# Adjusting biaxial strain in the (0001) plane to reach a target minimum direct gap in MgScGaO4 (R3m)

Calculations at the PBEsol level in VASP 6.6.1 are used here to find at which biaxial strain in the (0001) plane the minimum direct gap of MgScGaO4 (R3m) equals 3.30 eV, within 0.01 eV. For now, the runs are limited to the settings -1.6, -0.8, 0, +0.8 and +1.6 %.

Starting at +0.8 %, the calculation gives 3.25 eV. Next comes −0.8 %, because the value is too low and one run alone does not tell which way to go. This gives 3.31 eV. Being within the tolerance, this result concludes the search.